In this example we wanted to know at which biaxial strain in the (110) plane the density of SiO2 (rutile) reached 3.842 g/cm³, within 0.010 g/cm³. We answered this with CHGNet 0.3.0 calculations in the chgnet package. We restricted ourselves to 0, +1.5, +3 and +4.5 %, because no calculations could be carried out at any other setting.

We started at 0 % and got 4.138 g/cm³.

At this point the value was too high. We knew that stretching a crystal usually lowers its density, so we chose +1.5 % as the next setting, on the side that this pointed to. It gave 4.036 g/cm³.

We drew a straight line through the last two results. It crossed the target at about +4.4 %, so we ran the nearest available setting, +4.5 %, and got 3.848 g/cm³.

Since this was close enough to the target of 3.842 g/cm³, no further runs were needed.